## Biaxial strain in the (0001) plane as a handle on the mean nearest-neighbour distance of TaNbAg2O6 (R3)

Using PBEsol in VASP 6.6.1, we vary the biaxial strain in the (0001) plane for TaNbAg2O6 (R3) until its mean nearest-neighbour distance comes to 2.0224 Å, within 0.0010 Å. Only the settings 0, +1.5, +3 and +4.5 % are available for runs.

Starting at +1.5 %, we get 2.0290 Å. The current result is too high. We know that stretching a crystal usually moves its atoms apart, so we move to 0 %, and the value there is 2.0223 Å. This meets the target of 2.0224 Å within the tolerance, so no further runs are needed. In total the search took two runs. If we interpolate between the runs, 2.0224 Å itself corresponds to about +0.02 %.